## Finding the strain along [111] under uniaxial stress that gives CaSn3 (Cu3Au type) the wanted density

The target is a density of 6.21 g/cm³ for CaSn3 (Cu3Au type), within 0.01 g/cm³. I varied the strain along [111] under uniaxial stress and calculated each setting with vdW-DF-cx in SIESTA. At the moment the only settings I can compute are -2.4, -1.2, 0, +1.2 and +2.4 %.

I started at +1.2 %. That gives 6.12 g/cm³.

Right now the value is too low. Since stretching a crystal usually lowers its density, I moved to 0 %. The value there is 6.16 g/cm³.

A straight line through the last two runs reaches the target at about −1.5 %. The nearest available setting is −1.2 %, which gives 6.21 g/cm³.

That is close enough to the target of 6.21 g/cm³, and I stopped there.